**Search for a target ionisation energy among films with (110) faces**

Which of 9 films with (110) faces has an ionisation energy of 5.29 eV, to within 0.05 eV? The ionisation energy is obtained candidate by candidate from HSE06+D3(BJ) calculations in VASP. The calculations start from structures that had already been relaxed with r2SCAN.

The band gap of every candidate is known from earlier calculations and is given in the following table.

| candidate | crystal structure | film | band gap (eV) |
|---|---|---|---|
| InAs(110) | zinc blende | 8.6 Å | 1.493 |
| RbKIBr(110) | P4/mmm | 13.8 Å | 5.083 |
| Ca2AuN(110) | Cmcm | 10.3 Å | 0.256 |
| CdSnAs2(110) | I-42d | 4.3 Å | 1.694 |
| LiGe2N3(110) | Cmc2_1 | 9.6 Å | 3.787 |
| CdGeAs2(110) | I-42d | 8.4 Å | 1.237 |
| CdO(110) | zinc blende | 7.2 Å | 1.741 |
| BeSnAs2(110) | I-42d | 15.8 Å | 0.960 |
| MgO(110) | zinc blende | 16.3 Å | 4.494 |

In earlier work on films with (110) faces, crystals with a larger band gap were mostly found to have a higher ionisation energy. The search uses this tendency to select candidates. CdSnAs2(110) is taken first and gives 5.66 eV. A result above the target calls for a crystal with a smaller band gap. The next candidate, CdGeAs2(110) (1.237 eV), gives 5.38 eV. Joining the two latest results by a straight line gives a band gap of roughly 1.090 eV for the target. Among those left, BeSnAs2(110) (0.960 eV) is nearest, and its result is 5.28 eV. The result matches the target of 5.29 eV within the tolerance, so this is the crystal that was looked for.